Question: which of 8 crystals of space group P-4m2 has a band gap of 1.15 eV, within 0.06 eV? We calculate the band gap one candidate at a time, using LDA in Quantum ESPRESSO. Structure relaxation was done separately, with r2SCAN.

For all candidates, the mean atomic mass is known in advance:

| candidate | mean atomic mass (u) |
|---|---|
| InAuSe2 | 117 |
| In2AsN | 80 |
| Hf3SnO8 | 65 |
| ZnSnP2 | 62 |
| Si3Pb | 73 |
| HfSiGe2 | 88 |
| HfGeO4 | 53 |
| AlInP2 | 51 |

For crystals of space group P-4m2, earlier results link mean atomic mass and band gap. As the mean atomic mass rises, the band gap usually falls. The choice follows that link.

We start with In2AsN. The result is 0.00 eV. Too low. We move to a lower mean atomic mass and try HfGeO4 (53 u). The result is 1.15 eV. The result is close enough to the target. So this crystal is the one we wanted.